**Selection of crystals of space group F-43m by band gap**

LDA calculations in CP2K are used to find, among 9 crystals of space group F-43m, one with a band gap of 2.8 eV. A result within 0.1 eV counts as a match. Candidates are calculated one by one. All calculations start from structures that had been relaxed with r2SCAN.

The table below gives the known mean atomic mass of every candidate.

```
candidate  mean atomic mass (u)
MgZnGa4O8                  35.5
LaMgNi4                    66.3
MgZnAl4O8                  23.3
NaYCo4O8                   34.0
GeSn5N8                    55.6
Ga8Sb7P                    90.1
MgSc4ZnO8                  28.4
Ga8SbP7                    56.0
MgZnIn4O8                  48.4
```

Earlier results for crystals of space group F-43m show that a higher mean atomic mass mostly goes with a smaller band gap. This guides the choice of candidates.

Starting with MgZnAl4O8 gives 4.4 eV.

This is too high. A crystal with a higher mean atomic mass is next: MgZnGa4O8, with 35.5 u. It gives 2.8 eV.

The crystal meets the target. No further candidates are needed.